We look for a crystal with a work function of 5.31 eV, within 0.03 eV, among 11 sheets that contain niobium. Candidates are calculated one at a time with r2SCAN, using the unnamed code. The table below lists the mean nearest-neighbour distance of every candidate, taken from earlier calculations.

| candidate | mean nearest-neighbour distance (Å) |
|---|---|
| NbTeSe | 2.6691 |
| Nb2W2MoS10 | 2.4162 |
| TaNbS4 | 2.4657 |
| TaNbMo2Se8 | 2.5549 |
| Nb3SnS8 | 2.4909 |
| NbWS4 | 2.4224 |
| NbMoSe4 | 2.5531 |
| TaNb3S8 | 2.4632 |
| NbO2 | 2.0712 |
| NbMoS4 | 2.4250 |
| TiNbS4 | 2.4585 |

The selection is guided by a trend seen in earlier results for sheets that contain niobium: a larger mean nearest-neighbour distance mostly comes with a smaller work function.

A first calculation for NbO2 gives a work function of 7.15 eV.

This is too high, so the next candidate has a larger mean nearest-neighbour distance: NbTeSe, whose mean nearest-neighbour distance is 2.6691 Å. It gives 5.30 eV.

That value is close enough to 5.31 eV, so this crystal is the one sought, found after two runs.